At which share of Au replaced by Co does the Debye temperature of Au (fcc) reach 136.99 K, within 2.00 K? Calculations with PBE in the unnamed code are used to find out. The available settings are limited to 0, 25, 50, 75 and 100 %.

At 75 %, the first result is 391.62 K. That is above the target, and a single run does not show which way to move, so a second run is made at 100 %. It gives 512.86 K. A linear estimate from the last two runs points to about 22 %. The closest setting we can use is 25 %, and it gives 136.58 K. That falls within tolerance, which finishes the search in three runs.